**Screening crystals of three elements for a chosen density**

This section searches 11 crystals of three elements for a density of 6.69 g/cm³, within 0.20 g/cm³. Each candidate is calculated in turn with PBE in Quantum ESPRESSO. For every candidate, the mean atomic mass is already known. It is given in the table below.

\begin{tabular}{lrr}
\hline
candidate & structure & mean atomic mass (u) \\
\hline
Ti3GeO8 & Cmmm & 29 \\
Li6ZnCl8 & Fm-3m & 26 \\
HfNbO4 & P2\_1/c & 56 \\
Zr4C3N & Pm-3m & 52 \\
Na2PtC2 & P-3m1 & 53 \\
SrMoO4 & I4\_1/a & 41 \\
NaGaO2 & Pna2\_1 & 31 \\
MoSi2C3 & Imm2 & 31 \\
CuIrO3 & R-3c & 61 \\
NbInS4 & Cmmm & 56 \\
Li7AgO4 & R-3m & 18 \\
\hline
\end{tabular}

The choice of candidates is guided by earlier results. For crystals of three elements, those with a higher mean atomic mass mostly have a higher density.

The first run is for NaGaO2. It gives 3.77 g/cm³. This result is too low. A crystal with a higher mean atomic mass is therefore next. This is Zr4C3N, with a mean atomic mass of 52 u. It gives 6.72 g/cm³. The tolerance is met. The search ends after two runs.